Question: at what thickness of a hydrogen-capped film with (11-20) faces does the electron affinity of SiC (wurtzite) reach 1.827 eV, within 0.020 eV? I answered this with PBE+D3(BJ) calculations in CP2K. Before these calculations, all crystal structures were relaxed with PBEsol. The setting can only take the values 6.2, 7.7, 9.2 and 10.8 Å.

A first run at 9.2 Å yields 2.178 eV. Too high. With a single point the direction is unknown, so a second run at 7.7 Å: 2.038 eV. The change was in the right direction but too small. A run at 6.2 Å gives 1.820 eV. This meets the target within the tolerance. Total: three runs.

Below is the complete record of runs, in chronological order.

```
thickness (Å)  electron affinity (eV)
9.2                             2.178
7.7                             2.038
6.2                             1.820
```